# Screening sheets that contain bismuth for a target interlayer binding energy

Which of 9 sheets that contain bismuth reaches an interlayer binding energy of 0.352 J/m², within 0.006 J/m²? PET-OMat-S+D3(BJ) calculations in UPET test one candidate at a time.

Each candidate's layer spacing, taken from earlier calculations:

| candidate | form | layer spacing (Å) |
|---|---|---|
| BiSbTeSe2 | parallel, Se over Te | 9.6574 |
| Bi2Se3 | parallel, Se over Bi | 9.6934 |
| BiSbSe3 | turned 180°, Se over a deeper Se | 9.5738 |
| Bi2Te3 | parallel, Te over Bi | 10.4753 |
| Bi2S3 | parallel, S over a deeper S | 9.2008 |
| MnBi2Te4 | turned 180°, Te over Te | 14.5479 |
| BiAsTeSe2 | turned 180°, Te over Se | 10.4961 |
| Bi2Se2S | parallel, Se over Se | 10.3911 |
| Bi2TeSe2 | parallel, Se over Bi | 9.9892 |

For sheets that contain bismuth, earlier results suggest that the interlayer binding energy is mostly lower where the layer spacing is larger, so the choice follows the layer spacing.

The search starts with BiSbSe3, which gives 0.359 J/m². This is too high. The next candidate should have a larger layer spacing. Bi2Se3, at 9.6934 Å, gives 0.333 J/m². Since the result falls short of the target, the next candidate is chosen with a smaller layer spacing. This is BiSbTeSe2, with a layer spacing of 9.6574 Å, and its calculation yields 0.358 J/m². This is the crystal that was wanted, and the search ends.